# Crystals that contain gallium screened for Young's modulus

I used PET-MAD-S 1.6 in UPET 0.3.1 to find which of 12 crystals that contain gallium reaches a Young's modulus of 72.7 GPa. The tolerance was 4.0 GPa, and each run covered one candidate. Earlier calculations give the mean nearest-neighbour distance of each candidate. Here they are:

| candidate | mean nearest-neighbour distance (Å) |
|---|---|
| Sc2AlGaAs4 (P4/mmm) | 2.6882 |
| AlGaInAsP2 (Pmm2) | 2.4137 |
| AlGaInAs2P (Pm) | 2.4390 |
| Sc5GaN6 (Cm) | 2.0739 |
| GaP (WC type) | 2.5938 |
| Ga5InSb6 (P3m1) | 2.6679 |
| Ga2BP3 (Cmc2_1) | 2.1067 |
| GaIn2AsP2 (P3m1) | 2.4742 |
| Al2Ga4SbN5 (Pm) | 1.9694 |
| GaCuTeS (Aem2) | 2.3910 |
| AlGa3Sb2P2 (P3m1) | 2.4617 |
| GaSe (rock salt) | 2.7304 |

Among crystals that contain gallium, a larger mean nearest-neighbour distance mostly goes with a lower Young's modulus. That is what earlier results show. It guided my choice here.

The search began with AlGaInAs2P. That gives 92.5 GPa. The result is above the target. I moved to a crystal with a larger mean nearest-neighbour distance, GaP with 2.5938 Å. It comes out at 83.8 GPa. Too high, so I picked Sc2AlGaAs4, whose mean nearest-neighbour distance is larger at 2.6882 Å. Its result is 105.2 GPa. The rule of thumb doesn't hold for Sc2AlGaAs4. Its result moved away from the target, so mean nearest-neighbour distance is not the whole story. Since the result is too high, GaSe comes next. Its mean nearest-neighbour distance of 2.7304 Å is larger. The calculation gives 69.9 GPa. That matches the target of 72.7 GPa. The search ends with this crystal, after four runs.